So here's the problem: of 9 crystals that contain arsenic, which one has a shear modulus of 42.1 GPa, to within 0.8 GPa? We'll compute the shear modulus one candidate at a time, with PET-OMat-S+D3(BJ) in UPET.

Earlier calculations give us the mean nearest-neighbour distance for each candidate. They are collected here:

| candidate | mean nearest-neighbour distance (Å) |
|---|---|
| Al3Tl3Sb2AsP3 (P31m) | 2.483 |
| InBAsP (R3m) | 2.138 |
| BiAsTe2Se (R3m) | 2.919 |
| In8As5P3 (Pm) | 2.588 |
| In2AsP (Cm) | 2.576 |
| AlB5As3N3 (C2) | 1.637 |
| Al2In2SbAsP2 (Pm) | 2.476 |
| Al3SbAs2 (P3m1) | 2.488 |
| AsPTeSe2 (Cm) | 2.505 |

The choice is guided by earlier results for crystals that contain arsenic, in which a larger mean nearest-neighbour distance mostly came with a lower shear modulus.

First we calculate In8As5P3. The result is 26.9 GPa. The value is below the target, so we move to InBAsP, with its smaller mean nearest-neighbour distance of 2.138 Å. It gives 43.6 GPa. The value is above the target, so we move to Al2In2SbAsP2, with its larger mean nearest-neighbour distance of 2.476 Å. It gives 30.3 GPa. We've now done three runs, and it's worth stepping back. The pattern in the results, together with the search rule, points to a mean nearest-neighbour distance between 2.138 Å and 2.476 Å. When we check the candidates we haven't run yet, none of them has a value there. So we stop here without a match, and the closest result remains 43.6 GPa for InBAsP.